## Screening crystals that contain sulfur for a target band gap

Which of 16 crystals that contain sulfur has a band gap of 2.535 eV, within 0.100 eV? The candidates are calculated one by one with PBE+D3 in Quantum ESPRESSO 7.5. Prior to these calculations, all structures were relaxed with PBEsol. The known mean atomic masses of the candidates are listed in the table below.

| candidate | structure | mean atomic mass (u) |
|---|---|---|
| NaLaS2 | R-3m | 56.5 |
| Hg2TeS | P3m1 | 140.2 |
| ZnCu2SnSe2S2 | P-4 | 66.7 |
| Zn5TeSe2S2 | R3m | 67.7 |
| Al2S3 | R-3c | 30.0 |
| Zn3Be2Se2S3 | R3m | 46.8 |
| MgCd2SeS2 | P3m1 | 65.4 |
| NaLaS2 | I4_1/amd | 56.5 |
| Cd6TeSe3S2 | P31m | 91.9 |
| Zn2TeS | P3m1 | 72.6 |
| Ga2HgS4 | I-4 | 66.9 |
| ZnHgS2 | P3m1 | 82.5 |
| LiAlS2 | R3m | 24.5 |
| Zn4TeSeS2 | Pm | 66.5 |
| CdHgTeS | R3m | 118.2 |
| Hg5SeS4 | R3m | 121.0 |

In earlier results for crystals that contain sulfur, the mean atomic mass and the band gap mostly move in opposite directions: a higher mean atomic mass goes with a smaller band gap. This is used to select candidates. A first calculation for Zn3Be2Se2S3 yields 2.110 eV. As the value falls short of the target, the next candidate is chosen with a lower mean atomic mass. This is Al2S3 (30.0 u), which yields 2.482 eV. Having reached the target after two runs, the search ends with this crystal.